**Finding the share of Ge replaced by C that gives Si5Ge6Pb (Cm) a target volume per atom**

Using r2SCAN in VASP, we looked for the share of Ge replaced by C at which the volume per atom of Si5Ge6Pb (Cm) equals 18.416 Å³ to within 0.600 Å³. Because runs can only be done at 0, 33.3, 50, 83.3 and 100 %, the question has to be settled at one of these settings.

The search begins at 100 %, where the value is 11.431 Å³. Since the extreme setting we began with gave a value that was too low, the search could only proceed in one direction. Running 50 % next gave 16.692 Å³. Drawing a straight line through the last two results puts the target near 34 %, so we run at 33.3 %, the closest setting available, and get 18.660 Å³. That is close enough to the target of 18.416 Å³, and no further runs are needed.